# Choosing the biaxial strain in the (010) plane to tune the mean nearest-neighbour distance of Si3GeO8 (C2/m)

At which biaxial strain in the (010) plane does the mean nearest-neighbour distance of Si3GeO8 (C2/m) reach 1.807 Å, within 0.001 Å? Calculations with rigid-ion Morse in LAMMPS 22 Jul 2025 answer this. No setting other than 0, +0.75, +1.5 and +2.25 % can be run.

Starting at 0 %, we obtain 1.827 Å.

Since the first run was already at an end of the range and came out too high, all remaining settings lie on one side. +0.75 % is next and gives 1.819 Å.

Right direction, too short a step. Going on to +1.5 % gives 1.812 Å.

From a straight line through the last two runs, the estimate is +2.04 %. The run at +2.25 %, nearest to it, gives 1.805 Å.

The search ends without a match. The target, 1.807 Å, lies between the results for the neighbouring settings +1.5 % and +2.25 %, yet both miss it by more than the tolerance. +2.25 % comes closest, at 1.805 Å. Linear interpolation puts the target near +2.04 %.

The table lists every run above in order.

```
strain (%)  mean nearest-neighbour distance (Å)
0                                         1.827
0.75                                      1.819
1.5                                       1.812
2.25                                      1.805
```